This section determines the thickness of a film with (010) faces at which the density of states near the Fermi level of Ba2AlAs (Amm2) equals 0.999 states/eV per atom to within 0.030 states/eV per atom, using PBE calculations in GPAW 26.7.0. The set of settings at which runs are possible is limited to 5.1, 7.6, 10.2 and 12.7 Å.

A first calculation at 10.2 Å gives 0.901 states/eV per atom. As the result is too low and its dependence on the setting is not yet known, a second run follows at 12.7 Å, which yields 0.805 states/eV per atom. The last step went in the wrong direction, so the next run is made at 7.6 Å, on the other side. It gives 1.013 states/eV per atom. With this result inside the tolerance, the search ends.